Matching a desired maximum zone-centre phonon frequency without LO shift within a set of crystals of space group P-4m2

Among 16 crystals of space group P-4m2, I looked for one with a maximum zone-centre phonon frequency without LO shift of 527.54 cm⁻¹ within 20.00 cm⁻¹, calculating the maximum zone-centre phonon frequency without LO shift with PBEsol in Quantum ESPRESSO for one candidate at a time.

Table 1 lists the volume per atom of each candidate, taken from earlier calculations.

```
candidate	volume per atom (Å³)
Al4Sb3As	27.495
GaInP2	22.606
RbCaInP2	33.154
B2SbAs	15.674
CsMgAgSe2	30.196
Na2MgZnAs2	21.120
SiC3	7.935
AlGaIn2P4	22.643
ZnCdSe2	25.155
AlGaIn2As4	25.360
Cd2TeS	29.314
AlGaIn2Sb4	31.550
In2SbN	23.478
AlSb3P4	25.234
KNaZrN2	19.331
GaBiN2	15.503
```

Within crystals of space group P-4m2, earlier calculations show that the maximum zone-centre phonon frequency without LO shift mostly moves against the volume per atom, such that a larger volume per atom means a lower maximum zone-centre phonon frequency without LO shift. The search followed this trend.

I began with AlGaIn2Sb4 and found a maximum zone-centre phonon frequency without LO shift of 310.32 cm⁻¹. Since the result is below the target, the next candidate was ZnCdSe2, with a smaller volume per atom of 25.155 Å³. This gave 202.37 cm⁻¹. The calculation for ZnCdSe2 departs from the rule of thumb, moving away from the target. Other factors besides the volume per atom evidently play a role. I proceeded with the search. With the result too low, I selected GaBiN2, which has a smaller volume per atom of 15.503 Å³. It yielded 520.69 cm⁻¹. This crystal is therefore the one I was looking for.